### Finding the biaxial strain in the (001) plane that gives AuPdSn8 (C222) a target mean nearest-neighbour distance

For AuPdSn8 (C222), the mean nearest-neighbour distance should come to 2.7875 Å, within 0.0010 Å. Calculations with PBEsol in VASP determine the biaxial strain in the (001) plane needed. Calculations are available only at the following settings: -1.5, -0.75, 0, +0.75 and +1.5 %.

We start at 0 % and obtain 2.7962 Å.

The value so far is too high. Since stretching a crystal usually moves its atoms apart, the next run moves to −1.5 %, which gives 2.7868 Å.

Here the result meets the tolerance, and the search ends.